# The band gap of crystals that contain silicon and a search for a set value

We search 11 crystals that contain silicon for a band gap of 0.565 eV, allowing 0.100 eV. One candidate at a time is calculated with PBE in SIESTA 5.4.2. Before these calculations, all structures were relaxed with a different method, PBEsol. The mean atomic mass of each candidate is already known and is listed below.

| candidate | mean atomic mass (u) |
|---|---|
| TiSiC2 (P6_3mc) | 25 |
| Si5Ge6Sn (C2) | 58 |
| Pt6Si2Ge (P-62m) | 144 |
| TiSi2C3 (I-4m2) | 23 |
| Zr3SiO8 (Amm2) | 36 |
| Co2Ni3RuSi3 (Amm2) | 53 |
| HfSi3O8 (C2/m) | 33 |
| MgZnSiO4 (Imma) | 26 |
| Mg2SiGeO6 (R3) | 25 |
| TiMo2Si6 (C222) | 45 |
| La2NiSiO6 (P4/mmm) | 46 |

The choice of candidate rests on a trend from earlier results for crystals that contain silicon. Those with a higher mean atomic mass mostly show a smaller band gap.

1. We start with HfSi3O8 and obtain 3.398 eV.
2. The result is too high. With a higher mean atomic mass of 58 u, Si5Ge6Sn is next and gives 0.556 eV.

Its value matches the target of 0.565 eV within the tolerance, so this is the crystal we were looking for.